Using VASP 6.6.1 at the PBE+rVV10L level, we calculate the density of states near the Fermi level of 17 crystals that contain ruthenium one at a time until a value of 0.23 states/eV per atom, within 0.03 states/eV per atom, is found.

The table below lists the previously known mean atomic mass of each candidate.

```
candidate  structure  mean atomic mass (u)
AlRu            R-3m                    64
LaRu3Si2      P6/mmm                    83
Ba2TiRuO6      Fm-3m                    52
HfCoNiRu       F-43m                    99
Ta2Al3Ru3       Pmmm                    93
TaCoNiRu       F-43m                   100
HfRu2N3        P-3m1                    70
ScRu       CsCl type                    73
Ta2Co3Ru3       Pmmm                   105
Sr2TiRuO6       I4/m                    42
TiRuPb2O6       I4/m                    66
Ta2Ni3Ru3       Pmmm                   105
Ca2TiRuO6       I4/m                    33
TiCoNiRu       F-43m                    67
Ti2AlRu         P3m1                    56
CoNiCuRu       F-43m                    71
CoRu3           Imm2                    91
```

Previous results for crystals that contain ruthenium reveal a positive correlation: those with a higher mean atomic mass mostly exhibit a higher density of states near the Fermi level. This informs the order of evaluation.

The first candidate, Ta2Ni3Ru3, gives a density of states near the Fermi level of 0.91 states/eV per atom. The result is above the target, so Ba2TiRuO6, with a lower mean atomic mass of 52 u, is calculated next and gives 0.24 states/eV per atom. Agreement with 0.23 states/eV per atom is achieved within the tolerance, identifying this crystal as the one sought.